The task is to identify, from 11 films that contain osmium, a crystal whose density of states near the Fermi level equals 1.13 states/eV per atom within 0.03 states/eV per atom. I proceed candidate by candidate, calculating the density of states near the Fermi level with PBEsol in the unnamed code. The following table summarises the mean nearest-neighbour distance of each candidate, taken from calculations carried out earlier.

| candidate | crystal structure | film | mean nearest-neighbour distance (Å) |
|---|---|---|---|
| LiOsO3(11-20) | R-3c | 10.2 Å | 1.8671 |
| ThOs2Si2(100) | I4/mmm | 6.3 Å | 2.5177 |
| Pt4Os(10-11) | R-3m | 9.5 Å | 2.6304 |
| Al2RhOs(110) | Heusler | 4.2 Å | 2.5647 |
| Mn5Fe3Os2B10(100) | – | 7 Å, Os at the surface | 1.9497 |
| Fe5Os2Si7(110) | – | 14 Å, Os at the surface | 2.3515 |
| ScOs2(10-10) | P6_3/mmc | 13.4 Å | 2.6243 |
| RuOsB4(110) | Pmm2 | 4.9 Å | 1.8657 |
| FeOsMoB4(001) | – | 12 Å, Os at the surface | 1.9684 |
| Ti2FeOs(110) | – | 8 Å, Os at the surface | 2.5275 |
| Rb2OsBr6(111) | Fm-3m | 6.0 Å | 2.7018 |

To choose among the candidates, I rely on a trend seen in earlier results for films that contain osmium: where the mean nearest-neighbour distance is larger, the density of states near the Fermi level is mostly higher as well. The search starts with Mn5Fe3Os2B10(100). Its density of states near the Fermi level is 0.45 states/eV per atom. Since the value falls short of the target, the next candidate should have a larger mean nearest-neighbour distance. I chose ScOs2(10-10) (2.6243 Å) and obtained 1.11 states/eV per atom. This crystal is the one sought, and two runs were enough to find it.